# Screening crystals of space group P2_1 that contain germanium for a target formation energy

This search goes through 8 crystals of space group P2_1 that contain germanium, calculating the formation energy of each in turn with PBE in Quantum ESPRESSO, until one reaches -0.43 eV/atom within 0.04 eV/atom.

From earlier calculations, each candidate has a known mean nearest-neighbour distance:

| candidate | mean nearest-neighbour distance (Å) |
|---|---|
| SiGeN2O | 1.71 |
| NiPdSiGe | 2.39 |
| TiGeAs2O | 2.07 |
| CoNiSiGe | 2.35 |
| Ru2SiGe | 2.43 |
| GeSnO4 | 1.84 |
| Co2SiGe | 2.34 |
| SiGeO4 | 1.64 |

Earlier results for crystals of space group P2_1 that contain germanium show that those with a larger mean nearest-neighbour distance mostly have a higher formation energy. This guides the choice. For SiGeO4, the first candidate, the formation energy is -2.19 eV/atom. That is too low, so a crystal with a larger mean nearest-neighbour distance is next: Ru2SiGe, whose mean nearest-neighbour distance is 2.43 Å. It gives -0.43 eV/atom. The search ends here, after two runs: this crystal meets the target, -0.43 eV/atom.